### The pressure at which Cu3Pd3Sn2 (R-3m) reaches a set density

The target is a density of 10.363 g/cm³ for Cu3Pd3Sn2 (R-3m), with a tolerance of 0.050 g/cm³. The setting varied is the pressure. Each run uses PBE in VASP 6.6.1. Calculations are available only at 0, 4, 8 and 16 GPa.

The first run is at 0 GPa. It gives 9.982 g/cm³. A result that is too low calls for a change of setting. The change is chosen because pressure raises the density. 8 GPa is taken next. It yields 10.527 g/cm³. The last two runs define a straight line. It meets the target at about 5.6 GPa. The next run is at 4 GPa, the nearest available setting, and gives 10.269 g/cm³. The target is 10.363 g/cm³. It lies between the results of 4 GPa and 8 GPa, which are next to each other. Neither is close enough. The best available setting is 4 GPa, giving 10.269 g/cm³. Interpolating between the two gives about 5.5 GPa.